Finding the pressure that gives Al2GaN3 (P4/nmm) a chosen minimum direct gap

Which pressure gives Al2GaN3 (P4/nmm) a minimum direct gap of 3.66 eV? The tolerance is 0.03 eV. Runs with r2SCAN in VASP settle this. The permitted settings are 0, 5, 10 and 20 GPa. Runs at other settings are not possible.

The search starts at 0 GPa. The value there is 3.07 eV.
The first setting tried was the outermost one available. The value it produced was too low. Only one direction is left open. The next run uses 5 GPa and returns 3.23 eV.
The last two runs define a straight line. It meets the target at about 18.4 GPa. At 20 GPa, the nearest setting, the value is 3.65 eV.
This is close enough to the target. No further runs are needed.